It is to be found which of 10 crystals that contain gallium reaches a maximum zone-centre phonon frequency without LO shift of 827.1 cm⁻¹ to within 20.0 cm⁻¹. For this, r2SCAN calculations in VASP 6.6.1 are run on one candidate at a time. The following table gives the mean atomic mass, already known, for each candidate.

| candidate | structure | mean atomic mass (u) |
|---|---|---|
| TiGa | P4/mmm | 58.8 |
| ScAl2GaN4 | P-42m | 28.1 |
| Ga2SbP | P-4m2 | 73.0 |
| GaInP2 | P-4m2 | 61.6 |
| Ga2SbP | P3m1 | 73.0 |
| ScGaO3 | cubic perovskite | 32.5 |
| Al2GaSbP2 | P3m1 | 51.2 |
| GaIn2N3 | Immm | 56.9 |
| VGaO4 | Cmcm | 30.8 |
| VGa2 | P6/mmm | 63.5 |

The selection is guided by a trend seen in earlier results for crystals that contain gallium: where the mean atomic mass is higher, the maximum zone-centre phonon frequency without LO shift is mostly lower. A first calculation was made for GaIn2N3, giving 559.5 cm⁻¹. Since the result was too low, ScGaO3 was chosen next for its lower mean atomic mass of 32.5 u. A value of 818.6 cm⁻¹ was obtained. The result matches the target, 827.1 cm⁻¹, and this crystal is accepted. The search is completed after two runs.